Question: which of these 9 crystals of space group R-3m reaches a mean nearest-neighbour distance of 2.216 Å, within 0.030 Å? We answer it with PBE in VASP, one candidate per run.

For every candidate, the mean atomic mass is known in advance. Here it is.

```
candidate,mean atomic mass (u)
Zr2TiAl,64
Fe3Bi3S8,75
TiCo,53
KCu4As2,63
GdYAs2,99
InP3,52
Si3C,24
CuMo,80
Li4AgBr5,54
```

Which candidate comes next? For crystals of space group R-3m, earlier results help. A higher mean atomic mass there mostly means a larger mean nearest-neighbour distance. We start with GdYAs2. Its mean nearest-neighbour distance comes out as 2.926 Å. The result is too high. Next comes a crystal with a lower mean atomic mass. We take TiCo (53 u) and get 2.487 Å. The linear estimate for the mean atomic mass is about 25 u. No crystal left matches it exactly. Si3C comes closest with 24 u and gives 2.030 Å. This falls short. We try InP3, with a higher mean atomic mass of 52 u. It gives 2.331 Å. We made four runs toward the target of 2.216 Å. None of them found the wanted crystal. By the search rule and these results, its mean atomic mass should be between 24 u and 52 u. There is no untried candidate in this range. The closest was InP3, with 2.331 Å.